Among 10 crystals of space group R3m, we looked for a mean nearest-neighbour distance of 2.616 Å, within 0.030 Å. The mean nearest-neighbour distance was computed with PBEsol in GPAW for one candidate at a time. The mean atomic mass of each candidate is known and given in the table.

| candidate | mean atomic mass (u) |
|---|---|
| Sn4Pb4TeSe3S4 | 112.27 |
| LaCu4Pd | 83.25 |
| Sr3TiMoO8 | 41.13 |
| AlInBiAs | 106.43 |
| ZrHfGe2O6 | 51.10 |
| ScCdPS | 55.10 |
| ZnGeAs2 | 71.96 |
| CdGeN2 | 53.26 |
| SiGe | 50.36 |
| NaBiSe2 | 97.48 |

Earlier results for crystals of space group R3m show that those with a higher mean atomic mass mostly have a larger mean nearest-neighbour distance. We used this to guide the choice. The first candidate is SiGe. Its mean nearest-neighbour distance is 2.388 Å. The value is too low. The next candidate, ZnGeAs2, has a higher mean atomic mass of 71.96 u and gives 2.416 Å. The result falls short of the target. NaBiSe2, with its higher mean atomic mass of 97.48 u, gives 2.729 Å. The linear estimate for the mean atomic mass is 88.27 u. Among those left, LaCu4Pd is closest, at 83.25 u. Its value is 2.620 Å. The result lies within the tolerance. This crystal is the one sought for a target of 2.616 Å, found after four runs.